Among 8 crystals of space group R3c, one with a band gap of 2.451 eV, within 0.100 eV, is to be found. Candidates are calculated one at a time with RPBE in VASP 6.6.1. Relaxation of the structures was done earlier, with PBE, a different method.

The mean atomic mass of each candidate is already known and is listed below.

```
candidate,mean atomic mass (u)
AlGaS3,38.58
MnGeO3,35.11
ScAlO3,23.99
ScGaO3,32.54
ZnSiS3,37.93
TiInO3,42.14
GaInS3,56.14
ScInO3,41.55
```

Among crystals of space group R3c, a higher mean atomic mass has mostly gone with a smaller band gap in earlier results. The choice is guided by this.

First candidate: ScAlO3. Result: 4.763 eV. To bring the result down, MnGeO3 is calculated next, with a higher mean atomic mass of 35.11 u. It gives 0.000 eV. Linear estimate: a mean atomic mass of about 29.39 u. Nearest remaining candidate: ScGaO3, at 32.54 u. Result: 3.720 eV. Result of the search: no match. The mean atomic mass of the wanted crystal is bounded by the results so far and by the search rule to the range from 32.54 u to 35.11 u. The untried candidates include no crystal in this range. The closest value, 3.720 eV, was obtained for ScGaO3.